**Pressure as a control on the volume per atom of LiScF4 (R-3m)**

Calculations with PET-OMat-S in UPET 0.3.1 are used to determine the pressure at which LiScF4 (R-3m) has a volume per atom of 10.759 Å³, to within 0.050 Å³. Calculations are available only at the following settings: 0, 2.5, 5 and 7.5 GPa.

We begin at 0 GPa, where the calculation yields 11.520 Å³. The current value is too high, and the physics offers a clear guide here: pressure lowers the volume per atom. Following this, the search turns to 2.5 GPa, where the value is 11.082 Å³. The last two runs, joined by a straight line, point to roughly 4.3 GPa. At 5 GPa, the closest setting available, the value is 10.726 Å³. That result is close enough to the target, so no further runs are needed. In total the search took three runs.